We searched 11 crystals that contain cerium for one with a density of 7.21 g/cm³ (within 0.10 g/cm³). Candidates were calculated one after another with PET-OMat-S in UPET 0.3.1.

For each candidate, the mean atomic mass was known beforehand:

```
candidate             mean atomic mass (u)
CeDyFe2Si2 (P4mm)                     78.4
Ce3Sn (Cu3Au type)                   134.8
Ce2Pt3Ru3B4 (P6/mmm)                 101.0
CeYZn2Cu2P4 (Pm)                      61.1
Ce2HfO6 (Immm)                        61.6
Ce4MnFe3Si4 (P-4m2)                   74.6
Ce3Al (P6_3/mmc)                     111.8
LaCeH6 (R-3m)                         35.6
CeCo2Si2 (I4/mmm)                     62.8
CeCuAgGe2 (I-4m2)                     91.4
CeAg2Ge2 (I4/mmm)                    100.2
```

Among crystals that contain cerium, a higher mean atomic mass had mostly gone with a higher density in earlier results, and we chose candidates accordingly.

1. A first calculation for Ce4MnFe3Si4 gave 6.80 g/cm³.
2. Too low. The next candidate, CeDyFe2Si2, had a higher mean atomic mass of 78.4 u and came out at 7.30 g/cm³.

That matched the target of 7.21 g/cm³, and no further crystals were checked.